**Band gap as the selection criterion among crystals that contain tellurium**

The target was a band gap of 1.992 eV, within 0.060 eV, among 8 crystals that contain tellurium. Calculations used TASK in GPAW, one candidate at a time. The geometries came from an earlier relaxation with PBEsol. Each candidate's mean atomic mass was available in advance and is tabulated here.

| candidate | mean atomic mass (u) |
|---|---|
| GaTlTeSe (Fmmm) | 120.17 |
| KLiHgTe2 (I-4m2) | 100.37 |
| Mg2HgTe2Se (I-4m2) | 97.23 |
| Cd2HgTe3 (I-4m2) | 134.70 |
| ZnBeTe2 (P-4m2) | 82.40 |
| KLiZnTe2 (I-4m2) | 73.32 |
| ZnPbTe2 (R3m) | 131.94 |
| KLiCdTe2 (I-4m2) | 82.73 |

For crystals that contain tellurium, earlier results indicated that the band gap was mostly smaller when the mean atomic mass was higher. Candidates were picked on that basis. The first candidate was ZnPbTe2, with a calculated band gap of 1.388 eV. Too low. A lower mean atomic mass was sought, and GaTlTeSe, at 120.17 u, gave 1.191 eV. GaTlTeSe did not follow the rule of thumb: its result moved away from the target. Factors besides the mean atomic mass played a part, and further candidates were calculated. Since the value fell short of the target, Mg2HgTe2Se was chosen for its lower mean atomic mass of 97.23 u. Its result was 2.007 eV. The match was found here, after three runs.